Which strain along [010] under uniaxial stress gives the wanted mean nearest-neighbour distance for Pb8Te7Se (C2/m)

The mean nearest-neighbour distance of Pb8Te7Se (C2/m) should come to 3.227 Å, within 0.001 Å. I search over the strain along [010] under uniaxial stress, with PBE in VASP 6.6.1. The available settings are -1.6, -0.8, 0, +0.8 and +1.6 %, and nothing in between.

The first run, at 0 %, gives 3.234 Å.

The value so far is too high. Since stretching a crystal usually moves its atoms apart, I moved to -0.8 %, which gave 3.231 Å.

Drawing a straight line through the last two results, I expect the target at about -1.87 %. At -1.6 %, the nearest setting, the result is 3.227 Å.

This is close enough to 3.227 Å. The search ends after three runs.